The question considered here is which biaxial strain in its plane brings the band gap of ZrSeS (single layer) to 0.65 eV, to within 0.02 eV. It is answered by calculations in FLEUR with WC+SOC. Prior to these calculations, the crystal structures were relaxed with PBEsol. Runs were possible at -1.6, -0.8, 0, +0.8 and +1.6 % only, and the discussion below is confined to these settings.

The search begins at 0 %, where the result is 0.46 eV.

This value is below the target, and a single run does not reveal in which direction the setting should change. A second calculation is therefore made at +1.6 %, giving 0.66 eV.

This is sufficiently close to the target value of 0.65 eV, and the search ends here.

An interpolation between the runs places the exact value of 0.65 eV at approximately +1.520 %.